The task is to find the biaxial strain in the (0001) plane at which the elastic constant C33 of MgZnSeS (P3m1) reaches 113.42 GPa, within 0.50 GPa. Calculations with PBEsol in Quantum ESPRESSO answer it. Settings are fixed in advance. They are -1.5, -1, -0.5 and 0 %, and runs are possible at these only.

First run: at 0 %, the value is 110.24 GPa. The first run used the setting at one end of the range. Its value was too low. Only settings on one side remain. The next run uses -1 %. It gives 116.98 GPa. The last two runs define a straight line. It meets the target near -0.47 %. The run is made at -0.5 %, the nearest setting, and gives 113.58 GPa. This is within the tolerance. The search ends.